### On the choice of biaxial strain in the (001) plane that gives ZrCu (Cm) a desired volume per atom

For ZrCu (Cm), the aim is to find the biaxial strain in the (001) plane at which the volume per atom comes to 16.774 Å³ within 0.010 Å³. Calculations with PET-OMAD-S, carried out in UPET, settle the matter. Only the settings -1, -0.5, 0, +0.5 and +1 % are open to calculation, which means that the value in question has to be located within this fixed set.

A first calculation at −0.5 % yields 16.797 Å³. It is known that stretching a crystal usually gives it more volume. With the current value too high, this fixes the side on which the search must continue, and the run with −1 % returned 16.743 Å³. Although the results for −1 % and −0.5 %, which are neighbours among the available settings, bracket 16.774 Å³, neither falls within the tolerance, and the search closes without success. The closer result belongs to −0.5 %, at 16.797 Å³, and a linear interpolation places the target at roughly −0.71 %.